The aim is to find the biaxial strain in the (001) plane at which In5As4P (I-4) has a strain normal to the plane of 2.14 %, within 0.20 %. Method: SevenNet-0 in SevenNet. The available settings are -2, -1, +1 and +2 %, and no others can be run.

At +2 % the result is -2.16 %. -1 % comes next, because a crystal that is stretched in a plane usually gets thinner across it and the value so far is too low. It gives 1.06 %. By a straight line through the last two points, the target lies at about -2.0 %. -2 % is the nearest setting and gives 2.10 %. That result is close enough to 2.14 %. The search stops after three runs.